The aim is to establish, by MACE-MPA-0 calculations in MACE, the pressure at which the mean nearest-neighbour distance of SnPbSeO2 (I4mm) equals 2.3666 Å to within 0.0020 Å. Calculations can only be run at the following settings: 0, 3, 6 and 9 GPa.

At 3 GPa the result is 2.3912 Å. It is known that pressure usually brings the atoms closer together. As the present value is too high, the next run uses 9 GPa, which returns 2.3656 Å. That lies within tolerance, and no further runs are needed.